The goal is the biaxial strain in the (001) plane at which SiGe (Pmm2) has a volume per atom of 21.976 Å³, to within 0.050 Å³. Each run uses Tersoff in LAMMPS 22 Jul 2025. Only -1.5, 0, +1.5 and +3 % are open to calculation.

The first run, at 0 %, gives 21.275 Å³. The result is too low, and stretching a crystal usually gives it more volume. So +3 % is the next setting. It yields 22.004 Å³. This meets the target, 21.976 Å³, within the tolerance. The search took two runs. By interpolation, the exact target of 21.976 Å³ lies at about +2.88 %.